**Setting the lattice parameter a of Ge2Sb2Te3S2 (Cm) through the pressure**

Which pressure brings the lattice parameter a of Ge2Sb2Te3S2 (Cm) to 12.56 Å? We accept anything within 0.04 Å. To find out, we run r2SCAN in VASP 6.6.1. The catch is that runs exist for 0, 2, 4 and 6 GPa and for nothing in between.

The search begins at 4 GPa, which gives 12.69 Å. The value came out too high. What we know is that pressure usually shortens the lattice parameters. So 6 GPa is the sensible next step. It gives 12.55 Å. This is close enough. The run at 6 GPa gives 12.55 Å. The search needed two runs. If we interpolate between the runs, we get about 5.86 GPa for exactly 12.56 Å.